Using PBEsol in Quantum ESPRESSO, we look for the pressure that gives HfO2 (P4_2/nmc) a minimum optical phonon frequency of 114 cm⁻¹, within 1 cm⁻¹. We are restricted to the settings 0, 4, 8 and 12 GPa, since these are the only ones for which calculations can be run.

The search starts at 0 GPa, where the calculation gives 101 cm⁻¹. A value that is too low at the very edge of the range leaves only one side to search. Of the settings on that side, 4 GPa comes next. It gives 109 cm⁻¹. A linear estimate from the last two runs places the target near 6.5 GPa. We take the nearest available setting, 8 GPa, and obtain 114 cm⁻¹. The target of 114 cm⁻¹ is thus met within the tolerance, and the search ends.

The following table summarizes the runs just described, listed in the order in which they were made.

```
pressure (GPa),min. optical phonon at Γ (cm⁻¹)
0,101
4,109
8,114
```